### Searching crystals that contain lutetium for a chosen density

The aim was to find, among 13 crystals that contain lutetium, one whose density is 6.934 g/cm³ to within 0.100 g/cm³, calculating candidates one after another with PBEsol in the unnamed code. For each candidate the mean atomic mass was known beforehand, as the table shows.

```
candidate	mean atomic mass (u)
LuYAl2O6 (P4/mmm)	41.38
LuYAl2O6 (I-42m)	41.38
LuAlIn2O6 (R3)	52.76
LuVCd (Fmm2)	112.77
LuNi4P2 (P4_2/mnm)	67.38
La3LuZr4O14 (R-3m)	53.66
GdLu4Y3O12 (Pm)	65.79
Lu2Ge2O7 (Fd-3m)	55.20
LuTe (WC type)	151.28
LuZr2AlO7 (Imma)	45.13
Lu3ZrP4 (Pm-3m)	92.50
LaLuY2O6 (P3m1)	58.77
LuScTa2O8 (Cm)	59.15
```

Among crystals that contain lutetium, a higher mean atomic mass has mostly gone with a higher density in earlier results, and this guides which candidate to try.

For LuScTa2O8, the first candidate, the density is 7.655 g/cm³.

This is too high, so we turned to a crystal with a lower mean atomic mass: LuYAl2O6 (P4/mmm), whose mean atomic mass is 41.38 u, gives 6.983 g/cm³.

This lies within the tolerance around the target of 6.934 g/cm³, so this crystal is the one sought, found after two runs.